The aim was to find which of 14 crystals that contain nitrogen had a shear modulus of 49.92 GPa, within 7.00 GPa. The shear modulus was calculated with PET-OMAD-S in UPET, one candidate at a time. The volume per atom of each candidate was known from earlier calculations and is listed in the table below.

| candidate | volume per atom (Å³) |
|---|---|
| Y2ScAlGaIn3N8 (Cm) | 11.898 |
| Sc2InN3 (I4/mmm) | 11.636 |
| YAlInN3 (C2/m) | 11.946 |
| ScAl2Ga3N6 (Cm) | 11.510 |
| ScAl2InN4 (R3m) | 10.078 |
| TaW4CN4 (P-6m2) | 10.250 |
| CdCN2 (I-42d) | 16.558 |
| WMoN2 (P-3m1) | 9.884 |
| HfSi3GeSnN8 (Pm) | 12.639 |
| NaYZnN2 (I4mm) | 14.879 |
| NaNO3 (R-3c) | 12.486 |
| Al4AsPN2 (P-42m) | 15.233 |
| SiGe5N8 (R-3m) | 9.639 |
| Zr2HfCN2 (Imm2) | 11.950 |

In earlier results for crystals that contain nitrogen, those with a larger volume per atom had mostly shown a lower shear modulus. The candidates were selected on this basis.

The first candidate was Y2ScAlGaIn3N8, with a shear modulus of 91.69 GPa.

The value lay above the target. HfSi3GeSnN8, with a larger volume per atom of 12.639 Å³, was calculated next and gave 48.03 GPa.

After two runs, HfSi3GeSnN8 was found to meet the target of 49.92 GPa, with 48.03 GPa.